It is to be determined at which pressure a mean nearest-neighbour distance of 2.094 Å ± 0.006 Å is obtained for Ba2LaRuO6 (P-1). PBEsol calculations are run in Quantum ESPRESSO for this. Only the settings 0, 4, 8 and 16 GPa can be used for the runs.

A starting run at 0 GPa yields 2.149 Å. It is known that pressure usually brings the atoms closer together. With the current value too high, the search was therefore moved to 4 GPa, which gave 2.129 Å.

From a straight line through the last two results, the target is expected near 11.0 GPa. The run is made at 8 GPa and gives 2.112 Å. About 12.2 GPa is obtained as a linear estimate from the last two runs. 16 GPa is the nearest setting available, and 2.083 Å is found there. The target of 2.094 Å could not be met within the tolerance. It lies between the results for 8 GPa and 16 GPa, two neighbouring settings, of which 16 GPa comes closer with 2.083 Å. Interpolating linearly between the two results, 2.094 Å is reached at about 13.0 GPa.